## In5Ni2Ag2Bi (P3m1): adjusting pressure to reach a given lattice parameter a

For In5Ni2Ag2Bi (P3m1) I look for the pressure that brings the lattice parameter a to 4.442 Å within 0.001 Å. The runs are LDA calculations done in CP2K. Calculations can be done at 0, 0.5, 1, 1.5 and 2 GPa and at no other settings.

The run at 0 GPa comes first and gives 4.457 Å. The value so far is too high. Since pressure usually shortens the lattice parameters, I move to 0.5 GPa, which gives 4.452 Å.

A linear estimate from the last two runs puts the target near 1.50 GPa. I run at 1.5 GPa, the closest available setting, and get 4.442 Å. The result falls inside the tolerance, and I stop the search at this point.